At what pressure does CdPbTeSe (R3m) reach a minimum optical phonon frequency of 59.8 cm⁻¹, to within 2.0 cm⁻¹? Calculations with PET-OMat-S in UPET 0.3.1 can settle this. For this one, runs can be done at 0, 2, 4, 6 and 8 GPa and nowhere in between.

The run at 0 GPa is the starting point, and it yields 43.5 cm⁻¹. The first run already used the setting at the end of the range, and the value came out too low. That leaves only the settings on one side to try, so the next run was 2 GPa. It gave 60.0 cm⁻¹. That is within the tolerance, so the search stops here.